### Zr2TiMoN4 (P2/m): setting the volume per atom by changing the biaxial strain in the (100) plane

This search looks for the biaxial strain in the (100) plane at which the volume per atom of Zr2TiMoN4 (P2/m) comes to 11.079 Å³, within 0.030 Å³. Each run uses PET-MAD-S 1.6 in UPET. Only the values -1.5, 0, +1.5 and +3 % can be sampled in the calculations.

At 0 %, the first run gives 10.908 Å³. The last value was too low. It is known that stretching a crystal usually gives it more volume. This points to +1.5 % as the next setting. The run gave 11.074 Å³. The result is within the tolerance, so the search stops. In total we made two runs.